## The electron affinity of films that contain tellurium and the search for a match

The task is to find which of 10 films that contain tellurium has an electron affinity of 1.9 eV, give or take 0.1 eV. Each candidate is calculated in turn with HSEsol, using VASP 6.6.1. Before these calculations, each structure was relaxed with another method, PBEsol. The table below gives the band gap for each candidate, taken from earlier calculations.

| candidate | crystal structure | film | band gap (eV) |
|---|---|---|---|
| MgHgTeSe(11-20) | P3m1 | 6.7 Å | 2.30 |
| Sn2Sb2Te5(010) | Cm | 6.2 Å | 0.78 |
| BaTe(110) | rock salt | 4.9 Å | 3.05 |
| Ge4SnTe5(010) | Cm | 8.4 Å | 0.87 |
| SrTe(110) | rock salt | 11.7 Å | 2.07 |
| SnPbTeSe(11-20) | R3m | 8.7 Å | 1.14 |
| HgTe(110) | zinc blende | 9.2 Å | 1.21 |
| Ge3TeSeS(010) | Cm | 5.9 Å | 0.86 |
| Sb2TeSeS(010) | P2_1/m | 4.1 Å | 2.34 |
| InTe(010) | C2/m | 4.5 Å | 1.26 |

For films that contain tellurium, earlier results suggest a useful rule: where the band gap is larger, the electron affinity is mostly smaller. This helps decide which candidate to try. The first candidate is Sn2Sb2Te5(010), whose electron affinity comes out at 3.8 eV. To bring the value down toward the target, we take BaTe(110), with a larger band gap of 3.05 eV. Its result is 1.9 eV. That result lies within the tolerance, which makes this crystal the one being sought. The search ends after two runs.